Adjustment of the volume per atom of SiGe (P-6m2) by variation of the strain along [11-20] under uniaxial stress

The question is at which strain along [11-20] under uniaxial stress the volume per atom of SiGe (P-6m2) reaches 23.077 Å³, within 0.020 Å³. It is answered by GFN1-xTB calculations in tblite. The runs are restricted to -1.6, -0.8, 0, +0.8 and +1.6 %.

At 0 %, a value of 23.020 Å³ is found in the first run. It is known that stretching a crystal usually gives it more volume. With the current value too low, the search was therefore moved to +1.6 %, which gave 23.165 Å³. About +0.63 % is obtained as a linear estimate from the last two runs. +0.8 % is the nearest setting available, and 23.108 Å³ is found there. The target of 23.077 Å³ could not be met within the tolerance. It lies between the results for 0 % and +0.8 %, two neighbouring settings, of which +0.8 % comes closer with 23.108 Å³. Interpolating linearly between the two results, 23.077 Å³ is reached at about +0.52 %.